To find the biaxial strain in the (001) plane at which ReSeS (P-1) had a minimum direct gap of 1.35 eV, within 0.02 eV, a series of LDA calculations was run in GPAW with local orbitals. These calculations were based on structures that had earlier been relaxed with PBE+D3(BJ). Runs could be performed only at -2, -1, 0, +1 and +2 %.

At 0 %, the first run gave 1.15 eV. Too low a value had been obtained, and with only one run the direction was unclear. At +2 %, the second run gave 0.91 eV. Drawing a straight line through the last two results placed the target near −1.7 %. The closest setting available was −2 %, and it gave 1.39 eV. Because the target was enclosed by the results at −2 % and 0 %, the next run was made in between, at −1 %, giving 1.30 eV. No setting met the tolerance. The neighbouring settings −2 % and −1 % bracketed the target of 1.35 eV, and the nearer result came from −2 %, at 1.39 eV. Linear interpolation between them placed the target at about −1.6 %.

For reference, the runs were gathered in the following table in chronological order.

```
strain (%)  minimum direct gap (eV)
0                              1.15
2                              0.91
−2                             1.39
−1                             1.30
```